One by one, 9 crystals of three elements are calculated with BEEF-vdW in VASP 6.6.1, with the goal of finding a density of 5.293 g/cm³ within 0.400 g/cm³. The table below lists the mean atomic mass of each candidate, which is already known.

```
candidate         structure  mean atomic mass (u)
Bi2SO2                 Pnnm                  96.4
Ca3SiO                Pm-3m                  32.9
SrGeO3     cubic perovskite                  41.6
NaBeBi             P6_3/mmc                  80.3
HfWN2                   P-6                  97.6
SrZrN2                 R-3m                  51.7
YAl4Ni3               Im-3m                  46.6
TaWSi4               P4/nmm                  79.5
Fe2CoPt5             I4/mmm                 143.3
```

The choice of candidates is guided by earlier results for crystals of three elements, in which a higher mean atomic mass usually came with a higher density. A first calculation on HfWN2 yields 13.844 g/cm³. As the value is too high, the next candidate should have a lower mean atomic mass. For Ca3SiO, with 32.9 u, the calculation gives 2.571 g/cm³. Fitting a straight line to the last two results places the target at a mean atomic mass of about 48.5 u. Among those left, YAl4Ni3 with 46.6 u comes closest, and the calculation returns 5.022 g/cm³. That crystal meets the target within the tolerance, so the search concludes here, having taken three runs.